The goal is the pressure at which PtPb4 (P4/nbm) has a lattice parameter c of 5.7554 Å, to within 0.0100 Å. Each run uses PBEsol in Quantum ESPRESSO. Runs are possible only at 0, 1.5, 3, 4.5 and 6 GPa.

Start at 0 GPa. This gives 5.8851 Å.
Current value: too high. Because pressure usually shortens the lattice parameters, we move to 1.5 GPa. Result: 5.8105 Å.
By a linear estimate, the target lies at about 2.6 GPa. The closest available setting is 3 GPa, and it gives 5.7506 Å.
That is within the tolerance, so no further run is needed. Total: three runs.